Question: which of 12 single layers has an electron affinity of 1.847 eV, within 0.100 eV? Electron affinity was calculated one candidate at a time with PBEsol in GPAW 26.7.0. The input structures are rev-vdW-DF2-relaxed.

Each candidate already has a calculated band gap from earlier work. These are the values:

| candidate | band gap (eV) |
|---|---|
| MnGeCl6 | 0.8 |
| WMoTe2Se2 | 1.3 |
| BP | 0.9 |
| TiGeO3 | 1.8 |
| MnCl2 | 1.9 |
| PbO | 2.7 |
| CrGaS2Br2 | 0.4 |
| GeS | 1.5 |
| ScFeCl6 | 0.7 |
| SnBiSbTe4 | 0.7 |
| NiI2 | 0.2 |
| SnPbO2 | 2.5 |

For single layers, previous results show a trend: larger band gap, mostly smaller electron affinity. The choice of candidates follows it.

SnBiSbTe4 first: 4.371 eV. The result is too high. SnPbO2, whose band gap is 2.5 eV and so larger, gives 2.022 eV. Fitting a line through the last two results gives a band gap of roughly 2.6 eV. Of the remaining crystals, PbO comes closest with 2.7 eV, and gives 1.819 eV. This crystal meets the target within the tolerance. Total: three runs.